The aim here is to find the pressure at which AlGaIn2S6 (P-6m2) has a volume per atom of 21.15 Å³, within 0.03 Å³. The volume per atom was calculated with PET-OMat-S in UPET. Runs could be performed only at 0, 0.5, 1 and 2 GPa.

We started at 0 GPa, which gives 21.44 Å³.

At this point the value is too high. It is known that pressure lowers the volume per atom. Following this, we chose 1 GPa, which gives 21.16 Å³. This is within the tolerance of the target, and the search ends here.